This workflow looks for the thickness of a film with (11-20) faces that brings the minimum direct gap of MgZnSeS (P3m1) to 2.682 eV, with a tolerance of 0.020 eV. The calculations use PBE in the unnamed plane-wave code. No run can be made at settings other than 6, 8.1, 10.1 and 12.1 Å.

The starting point is 12.1 Å, and the result there is 2.350 eV. The first run used the setting at one end of the available range, and its result was too low. Only settings on one side of it remain, so the next run uses 8.1 Å, which gives 2.591 eV. The last step helped without going far enough, so the search goes on to 6 Å. There the result is 2.672 eV. With this result inside the tolerance, the workflow stops, having used three runs in total.